Here we search among 11 films that contain magnesium for a crystal with an electron affinity of 3.47 eV, give or take 0.06 eV. Each candidate is calculated separately with PBE+D3(BJ) in GPAW. The structures used here were not relaxed with the same method but had been relaxed beforehand with PBE.

We can draw on earlier calculations here, since they give the band gap of every candidate. The table that follows summarizes them.

| candidate | crystal structure | film | band gap (eV) |
|---|---|---|---|
| MgH2(100) | rutile | 13.5 Å | 3.336 |
| MgZnSe2(11-20) | P3m1 | 8.3 Å | 2.366 |
| Mg2Sn2BiAs3(11-20) | – | 9 Å, Bi at the surface | 0.349 |
| MgZn2SeS2(100) | I-4m2 | 4.0 Å | 2.866 |
| Mg2TeSe(10-10) | – | 7 Å, Se at the surface | 1.619 |
| MgTe2(111) | Pa-3 | 12.3 Å | 0.682 |
| Mg2PBr(11-20) | R3m | 16.9 Å | 0.863 |
| MgSnAs2(11-20) | – | 9 Å, As at the surface | 0.560 |
| MgTe(10-10) | wurtzite | 8.0 Å | 2.498 |
| MgCd2Te3(11-20) | P3m1 | 4.6 Å | 2.407 |
| Mg2TeS(10-10) | – | 7 Å, S at the surface | 1.487 |

We can let earlier results guide the search. Among films that contain magnesium, those with a larger band gap have mostly shown a smaller electron affinity.

For Mg2Sn2BiAs3(11-20), the first candidate, the result is 4.35 eV.

The result is too high. Following our rule, we turn to Mg2TeS(10-10), which has a larger band gap of 1.487 eV, and obtain 4.16 eV.

Since the result is too high, the next candidate should have a larger band gap. MgCd2Te3(11-20), at 2.407 eV, gives 3.14 eV.

Estimate by straight line: band gap ≈ 2.109 eV. Next MgZnSe2(11-20) (2.366 eV): 3.73 eV.

This is where the search finishes, and it finishes without finding the crystal we wanted. From what we have learned so far, and following the rule behind the search, its band gap ought to fall between 2.366 eV and 2.407 eV. None of the remaining candidates has a band gap in that interval, so no further runs are needed. For reference, the best result came from MgZnSe2(11-20), at 3.73 eV.